**Finding a wanted minimum direct gap among crystals that contain silicon**

Among 11 crystals that contain silicon, we look for a minimum direct gap of 1.357 eV, give or take 0.200 eV. The candidates are calculated one after another using HSE06 in PySCF 2.15.1. The geometries used here come from an earlier relaxation with PBEsol.

For every candidate, the mean atomic mass is already known and listed here.

| candidate | mean atomic mass (u) |
|---|---|
| SiO2 (P4_2/mnm) | 20.03 |
| SnSiO4 (Cmmm) | 35.13 |
| SiC (P6_3mc) | 20.05 |
| SnSiO4 (F-43m) | 35.13 |
| TiPtSi (half-Heusler) | 90.34 |
| HfPtSi (half-Heusler) | 133.89 |
| ZrSiO4 (F-43m) | 30.55 |
| SiGe3 (C2/m) | 61.49 |
| SiGeS4 (I-4) | 38.16 |
| SiC (wurtzite) | 20.05 |
| SiC3 (P-4m2) | 16.03 |

Among crystals that contain silicon, a higher mean atomic mass has mostly gone with a smaller minimum direct gap in earlier results, which helps us decide what to try.

We start with SiC (wurtzite), whose minimum direct gap comes out as 5.160 eV. With the result above the target, the next choice is SiGe3, which has a higher mean atomic mass of 61.49 u. Its result is 0.479 eV. We need to go up, so we try a lower mean atomic mass: SiGeS4 at 38.16 u, which gives 3.650 eV. After three runs, the search ends without a match. Judging by the results so far and the rule that guided the search, the crystal we want should have a mean atomic mass between 38.16 u and 61.49 u, but none of the untried candidates falls in that range. The closest result came from SiGe3, at 0.479 eV.